**Picking one of the crystals of three elements to match a mean nearest-neighbour distance**

The aim is to find, among 12 crystals of three elements, one with a mean nearest-neighbour distance of 1.72 Å (tolerance 0.04 Å). Each candidate is calculated in turn with r2SCAN in the unnamed plane-wave code.

Known beforehand for each candidate is its mean atomic mass:

\begin{tabular}{lrr}
\hline
candidate & structure & mean atomic mass (u) \\
\hline
Mg2Ni3B & R-3m & 39.25 \\
In5Sb3As2 & Imm2 & 108.92 \\
TaW2C3 & P-6m2 & 97.44 \\
WMo3N4 & Fdd2 & 65.96 \\
Mg4Cd3O7 & R-3m & 39.03 \\
V2MoO8 & Cmm2 & 29.62 \\
Y2AlN3 & P6\_3mc & 41.14 \\
Si2GeSn & P4/mmm & 61.88 \\
YCuS2 & Pnma & 54.14 \\
YGaAu & P6\_3/mmc & 118.53 \\
TiC2O6 & C222 & 18.65 \\
Ba3LaBi2 & Immm & 161.48 \\
\hline
\end{tabular}

Among crystals of three elements, a higher mean atomic mass has mostly gone with a larger mean nearest-neighbour distance in earlier results, so the search uses that.

1. The first run, for Y2AlN3, gives 2.07 Å.
2. The result is too high. TiC2O6, whose mean atomic mass is 18.65 u and so lower, gives 1.42 Å.
3. From a straight-line estimate the target should lie at a mean atomic mass of about 29.03 u. Next is V2MoO8 (29.62 u), giving 1.72 Å.

This crystal meets the target within the tolerance. Total: three runs.